The task is to find, among 9 crystals that contain sulfur, a crystal whose density of states near the Fermi level is 0.178 states/eV per atom. A deviation of 0.020 states/eV per atom is allowed. The calculations use LDA in GPAW with local orbitals, one crystal after another. Before these calculations, the structures had been relaxed with r2SCAN+rVV10.

Each candidate comes with a known mean atomic mass, shown in the table.

```
candidate           mean atomic mass (u)
Co2P2Se3S3 (R3)                       51
Al2Ge2S5 (P-3m1)                      40
TaReSe2S2 (P3m1)                      98
Ga2Ge2S5 (P-3m1)                      49
TiMo2Se4S2 (P-3m1)                    69
MgPbS2 (P-6m2)                        74
ReMoSe2S2 (P3m1)                      84
Cd4Te2SeS (Pm)                       102
NbReSe2S2 (P3m1)                      84
```

To choose, we look at earlier results for crystals that contain sulfur. There, a higher density of states near the Fermi level mostly goes with a higher mean atomic mass. The first candidate is Ga2Ge2S5. Its density of states near the Fermi level comes out as 0.113 states/eV per atom. Too low. We move to a higher mean atomic mass and choose Co2P2Se3S3 (51 u). This gives 0.193 states/eV per atom. This is the crystal sought. We found it after two runs.